# Minimum direct gap across crystals of space group P-4m2: a targeted search

The question is which of 11 crystals of space group P-4m2 reaches a minimum direct gap of 1.34 eV to within 0.10 eV. Candidates are calculated one after another with HSE06 in VASP. Geometries were taken from a prior relaxation with PBEsol. Known mean atomic mass of the candidates:

```
candidate	mean atomic mass (u)
AlIn5P6	65.6
HfTiN2F2	48.7
B2SbAs	54.6
Zr3SiO8	35.8
Zr3TiO8	37.5
HgCdSe2	117.7
Al2SbAs	62.7
LiIn3P2Te2	83.6
CdHgS2	94.3
ScBN2	20.9
Ga2SbAs	84.0
```

Within crystals of space group P-4m2, the mean atomic mass and the minimum direct gap have so far tended to move in opposite directions, those with a higher mean atomic mass mostly having a smaller minimum direct gap. This informs the selection.

Candidate 1: Zr3SiO8. Result: 3.22 eV. This is too high, so a crystal with a higher mean atomic mass is taken next: LiIn3P2Te2, with 83.6 u. It gives 1.62 eV. The last two results, taken on a straight line, point to a mean atomic mass of about 92.0 u. The next candidate is therefore CdHgS2 (94.3 u), giving 1.28 eV. That identifies the crystal in question, and the search stops here.